Finding the biaxial strain in the (110) plane that gives GaInCdSe4 (I-4) a chosen volume per atom

This section looks for the biaxial strain in the (110) plane at which the volume per atom of GaInCdSe4 (I-4) comes to 25.79 Å³ (to within 0.08 Å³). The calculations use r2SCAN in GPAW 26.7.0. The choice of settings is limited to -4.5, -3, -1.5 and 0 %, and no further values can be calculated.

The search starts at 0 %. The result there is 27.36 Å³. So far the result is too high. Given that stretching a crystal usually gives it more volume, the setting on the side indicated is -3 %, and it yields 26.25 Å³.

The last two points, joined by a straight line, reach the target at about -4.2 %. The closest available setting, -4.5 %, gives 25.75 Å³. Since this is close enough to 25.79 Å³, the search ends at this point.